The question considered here is at which biaxial strain in the (010) plane the density of CrMoB8 (C2/m) reaches 4.728 g/cm³, to within 0.010 g/cm³. It is answered by calculations with PBEsol in Quantum ESPRESSO. The available settings are restricted to 0, +1, +2 and +3 %, and no intermediate values can be computed.

A first calculation at 0 % yields 4.959 g/cm³. The next run uses +2 % and gives 4.807 g/cm³. This setting was chosen because the value so far was too high, and stretching a crystal usually lowers its density. A linear estimate from the last two results places the target near +3.0 %. The run is therefore made at +3 %, the closest setting available, and yields 4.731 g/cm³. The deviation from the target is within the tolerance, and the search ends here.